**Log: density of AlInSbP (Pmm2) as a function of pressure**

I am searching for the pressure that brings the density of AlInSbP (Pmm2) to 4.49 g/cm³, within 0.01 g/cm³. Each run is an AM05 calculation in SIESTA. For this, I am restricted to runs at 0, 0.5, 1 and 2 GPa.

Starting at 0 GPa, I get 4.45 g/cm³. Result is too low. From physics, pressure raises the density. Next I ran 1 GPa, and it gave 4.53 g/cm³. By a straight line through the last two results, the target lies at about 0.50 GPa. I ran the nearest setting, 0.5 GPa, and got 4.49 g/cm³. That matches 4.49 g/cm³ within tolerance. Done.

The table below collects the runs from this entry in the order I ran them.

```
pressure (GPa)  density (g/cm³)
0                          4.45
1                          4.53
0.5                        4.49
```